We want the band gap of AlGa2InAs4 (R3m) to equal 0.233 eV, within 0.008 eV. The setting we vary is the strain along [0001] under uniaxial stress. Each run is a PBE+D4 calculation in CP2K. Only the following settings can be chosen for a run: -3, -2, -1 and 0 %.

The first run is at 0 %. It gives 0.168 eV.
A result that is too low at the outermost setting leaves only one direction open. The subsequent run therefore used -2 %, for which the value was 0.282 eV.
Let us use a straight line through the last two results. It suggests about -1.1 %. The closest setting we can run is -1 %. The result there is 0.229 eV.
That is what we wanted. The target of 0.233 eV is reached within the tolerance, and the search ends after three runs.